Let's find which biaxial strain in the (0001) plane brings the mean nearest-neighbour distance of GeTe (R3m) to 2.8236 Å, within 0.0030 Å. The calculations use r2SCAN in GPAW 26.7.0. The set of possible runs is limited to -2, -1, 0, +1 and +2 %.

Starting at 0 %, the result is 2.8098 Å.

The current value is too low. It is known that stretching a crystal usually moves its atoms apart. Following that, the next setting is +2 %, with a result of 2.8387 Å.

A linear estimate from the last two points puts the target near +1.0 %. So we go to +1 %, the closest available setting, and get 2.8242 Å.

This is close enough to the target of 2.8236 Å, and we can stop.